## Choice of biaxial strain in the (001) plane to reach a specified density for Pt2SiSn (Pmn2_1)

Using VASP with r2SCAN, a series of runs is made to locate the biaxial strain in the (001) plane at which the density of Pt2SiSn (Pmn2_1) matches 12.65 g/cm³ to within 0.03 g/cm³. Runs may be carried out at -2, -1, 0, +1 and +2 %, and at no other settings.

Run one is made at +1 % and gives 12.76 g/cm³.

The value so far is too high. Since stretching a crystal usually lowers its density, the next setting lies on the side this indicates, and +2 % gives 12.65 g/cm³.

This falls within tolerance, so the search is complete after two runs.